## Pressure and the volume per atom of YB2 (P6/mmm)

Target: a volume per atom of 12.14 Å³ ± 0.04 Å³ for YB2 (P6/mmm), by adjusting the pressure. Calculations: r2SCAN, VASP 6.6.1. The calculations can be run at 0, 4, 8 and 12 GPa and at no other settings.

At 8 GPa, the calculation gives 11.62 Å³.

The value so far is too low. Since pressure lowers the volume per atom, the next setting is 4 GPa, which gives 11.87 Å³.

From a linear estimate the target lies at about -0.3 GPa. Running at the nearest setting, 0 GPa, yields 12.14 Å³.

With this result inside the tolerance, the search is complete.